The density of states near the Fermi level of crystals that contain ruthenium and the search for a given value

I searched 13 crystals that contain ruthenium for a density of states near the Fermi level of 0.51 states/eV per atom, allowing 0.03 states/eV per atom. The calculations were made with PBE in VASP 6.6.1, one candidate after another. Below is the mean atomic mass of every candidate, which did not need to be calculated:

\begin{tabular}{lrr}
\hline
candidate & structure & mean atomic mass (u) \\
\hline
Sc2Pd3Ru3C2 & P-4m2 & 73.64 \\
Ni3Ru7 & Amm2 & 88.36 \\
RuMo & P4/mmm & 98.51 \\
PdRuSi & P-62m & 78.52 \\
NbCuRhRu & P4mm & 90.11 \\
Fe3RuSn4 & R3 & 92.93 \\
TaCoPtRu & P4mm & 134.01 \\
MnCoRu2 & Imm2 & 79.00 \\
KHf2RuO6 & C2/m & 59.31 \\
RuS2 & rutile & 55.06 \\
NiRu & CsCl type & 79.88 \\
TiTaRu2Si4 & P2/m & 67.91 \\
SrTaRu2Si2 & P4mm & 87.81 \\
\hline
\end{tabular}

Earlier results for crystals that contain ruthenium show that those with a higher mean atomic mass mostly have a higher density of states near the Fermi level. I used this to guide the choice of candidates. The first candidate was Ni3Ru7, for which the density of states near the Fermi level came out as 1.17 states/eV per atom. That is too high, so I took a crystal with a lower mean atomic mass next: KHf2RuO6, with a mean atomic mass of 59.31 u. It gave 0.40 states/eV per atom. A straight line through the last two results puts the target at a mean atomic mass of about 63.46 u. Of the candidates left, TiTaRu2Si4 comes nearest, at 67.91 u, and it gave 0.52 states/eV per atom. The search can stop here, as this crystal matches the target value, 0.51 states/eV per atom.